## Selecting from crystals of three elements by bulk modulus

The aim is to find, among 13 crystals of three elements, a crystal whose bulk modulus is 68.0 GPa within 9.0 GPa. Each candidate is calculated in turn with PBEsol in the unnamed plane-wave code. The table lists the volume per atom for each candidate, taken from earlier calculations.

```
candidate,volume per atom (Å³)
MgAlSi (P4/nmm),17.84
Nb3WO8 (C2/m),11.47
ZrNi6Si4 (P-6m2),11.95
Y2Si2Se7 (C2/m),27.33
GdScO3 (Pnma),12.30
InCu6Sn (Fm-3m),13.69
Rb5KF6 (C2/m),21.50
Hf2SnO6 (C2),23.21
Cu3SbTe4 (I-42m),27.16
TiMoGe (P-62m),15.39
MgCdO2 (R-3m),11.15
TaNbP2 (Cm),15.51
Ta8BC3 (P422),12.86
```

Earlier results for crystals of three elements show that those with a larger volume per atom mostly have a lower bulk modulus, and this guides the choice.

1. The search starts with Cu3SbTe4, which gives 57.6 GPa.
2. Too low, so the search moves to a smaller volume per atom. Hf2SnO6, at 23.21 Å³, gives 4.0 GPa.
3. Against expectation, the value for Hf2SnO6 moves off target. Other factors besides volume per atom play a part, and the search goes on. Since the value is too low, MgAlSi follows, with its smaller volume per atom of 17.84 Å³. The result is 64.8 GPa.

It is therefore the crystal that was sought, and no further candidates need checking.